Which of these 16 crystals of space group R3m that contain sulfur has a density of 6.000 g/cm³, within 0.200 g/cm³? To find out, we calculate the density candidate by candidate, with PBEsol in VASP. The following table shows the mean atomic mass for all candidates, taken as known.

```
candidate	mean atomic mass (u)
Hg3PbS4	117.15
Zn5Te2Se2S	77.21
NiGeTeS	72.75
Zn2AlInP2S2	49.83
CdPbTeS	119.82
Mg5SeS4	32.87
Al3AsS3	36.01
Zn3PbS4	66.45
TaCu3Se3S	80.07
Zn3Hg5Se7S	111.50
Zn3Hg2SeS4	80.45
CdPb3Se2S2	119.51
Mg3CdSe3S	56.79
Zn7Se2S5	55.42
Sc2CS	33.50
Cd3PbS4	84.08
```

For crystals of space group R3m that contain sulfur, earlier results suggest a simple trend: the mean atomic mass and the density tend to rise together, so a higher mean atomic mass mostly means a higher density. We let this trend guide the search. For Hg3PbS4, the first crystal we calculate, the density is 7.069 g/cm³. Since the value is too high, the next candidate should have a lower mean atomic mass. We take Zn3Hg5Se7S, with 111.50 u, which gives 7.116 g/cm³. This result for Zn3Hg5Se7S lies further from the target, which the rule of thumb did not predict. So the mean atomic mass is only part of the picture, and we carry on. Since the value is too high, the next candidate should have a lower mean atomic mass. We take Zn3Hg2SeS4, with 80.45 u, which gives 6.017 g/cm³. This crystal is the one we were looking for, so the search ends here.